For LuFe6Si3Ge3 (P-6m2), we look for the strain along [0001] under uniaxial stress that brings the net spin moment per atom to 0.590 μB, allowing a tolerance of 0.004 μB. Each run is a calculation with PBEsol in VASP. The calculations are limited to a fixed set of settings, namely 0, +0.8, +1.6 and +2.4 %, and no values in between are available.

At 0 %, the starting point, the result is 0.501 μB.

The first run used a setting at one end of the available range, and its value came out too low. Only settings on one side remain, so the next run uses +1.6 %. It gives 0.561 μB.

If we draw a straight line through the last two points, it meets the target near +2.37 %. We take +2.4 %, the closest setting we have, and obtain 0.588 μB.

This result is within the tolerance, so the search is finished.